Searching crystals that contain germanium for a chosen band gap

This search goes through 13 crystals that contain germanium to find one with a band gap of 4.64 eV, within 0.10 eV. Candidates are calculated one by one with r2SCAN, using GPAW 26.7.0. Below, the candidates are listed together with their mean atomic mass, which is known beforehand.

| candidate | structure | mean atomic mass (u) |
|---|---|---|
| Si2GeSn3N8 | Pm | 43 |
| Li2CdGeS4 | Pmn2_1 | 41 |
| Ge4SeS3 | Pmmm | 58 |
| NiPt3Si3Ge | Pm | 100 |
| Ge7C | P-43m | 65 |
| Si7Ge3Sn2 | Cm | 54 |
| MgCdGe2As4 | I-4 | 73 |
| Ge5SnN8 | Pm | 42 |
| Ca2CdGeO5 | Pmm2 | 38 |
| SiGeO4 | P-3m1 | 27 |
| TlGeI3 | cubic perovskite | 132 |
| Cu4GeSnTe6 | Cm | 101 |
| Ge3Sn | Cm | 84 |

Among crystals that contain germanium, a higher mean atomic mass mostly goes with a smaller band gap, as earlier results show. We use this to choose among the candidates.

The first candidate is NiPt3Si3Ge. Its band gap comes out as 0.00 eV. To raise the result, we choose a lower mean atomic mass. The candidate SiGeO4 (27 u) gives 4.69 eV. This crystal meets the target of 4.64 eV within the tolerance. The search ends here, after two runs.